A wanted elastic constant C33 among crystals of space group P4/mmm

Target: an elastic constant C33 of 321 GPa, tolerance 8 GPa, among 10 crystals of space group P4/mmm. The calculations use PBE in VASP and treat one candidate at a time.

From earlier calculations, the candidates have the following volumes per atom:

```
candidate    volume per atom (Å³)
HfAlC2                       11.5
GeSnSeS                      24.1
CaZrSO2                      17.6
SrLi4Te2Br2                  30.1
LaAl2BiO6                    11.0
Mg2CdPCl3                    21.9
Ba2InAgO4                    19.2
CaCuO2                       12.1
ScInN2                       12.3
Fe3Co2Ni                     11.5
```

In crystals of space group P4/mmm, a larger volume per atom usually comes with a lower elastic constant C33, according to earlier results. The search relies on this. We start with CaCuO2. Its elastic constant C33 comes out as 179 GPa. Since the value is too low, we choose LaAl2BiO6, whose volume per atom is smaller at 11.0 Å³. Its result is 320 GPa. This crystal is the one the search looks for, and the search ends after two runs.